Identifying, among crystals of space group Cmc2_1, a crystal of given shear modulus

The task is to find which of 11 crystals of space group Cmc2_1 has a shear modulus of 14.61 GPa, within 3.00 GPa. The shear modulus is calculated for one candidate at a time with PBEsol in VASP 6.6.1. The table below lists the volume per atom of each candidate, taken from earlier calculations.

```
candidate  volume per atom (Å³)
Al3As2N                    17.6
Si2As2O                    19.7
Si2N2O                     12.0
Mg3Se2S                    24.9
HfSi2C3                    11.7
Al3SbAs2                   24.9
Al3P2N                     16.3
Ge2N2O                     13.8
SiSn2C3                    13.8
Si2P2O                     18.0
Cu2SiO3                    11.8
```

Earlier results for crystals of space group Cmc2_1 show that those with a larger volume per atom mostly have a lower shear modulus. This guides the choice of candidates.

1. The search begins with Si2As2O, which gives 29.86 GPa.
2. With the value too high, the next choice is Mg3Se2S, whose volume per atom of 24.9 Å³ is larger. The calculation gives 15.60 GPa.

The value is within the tolerance of the target, so this is the crystal that was looked for, and two runs were needed.